Finding the biaxial strain in the (10-10) plane that gives AlN (wurtzite) the band gap I want

Which biaxial strain in the (10-10) plane brings the band gap of AlN (wurtzite) to 5.312 eV, within 0.009 eV, can be answered with HSEsol calculations in the unnamed plane-wave code, and that is what was done here. These calculations start from structures that had already been relaxed with PBE. The calculations can only be done at -2.4, -1.6, -0.8 and 0 %, not at values in between.

The first run, at −2.4 %, gives 5.500 eV. The first run used the setting at the very end of the range, and its result was too high, so the search continued with the settings on the only side left, beginning with −0.8 %. It gave 5.386 eV. From a straight line through the last two runs, the target should be met at around +0.24 %. The closest setting is 0 %, and it gives 5.316 eV. That is within the tolerance of the target, so the search stops here.

The table below lists every run from the steps above, in the order they were carried out.

```
strain (%),band gap (eV)
-2.4,5.500
-0.8,5.386
0,5.316
```